Which thickness of a film with (001) faces gives YN (rock salt) an electron affinity of 2.815 eV, to within 0.010 eV? Runs with PBE in CP2K 2026.2 settle the question. Before these calculations, another method, r2SCAN, relaxed the structures. Only the settings 7.4, 12.3, 17.2 and 22.1 Å are available for runs.

The search begins at 12.3 Å, which gives 2.968 eV. This lies too high. To learn which way the value moves, a second run at 22.1 Å follows, giving 3.039 eV. Wrong direction: the next run, at 7.4 Å, lies on the other side and gives 2.812 eV. This lies within the tolerance, so the search stops.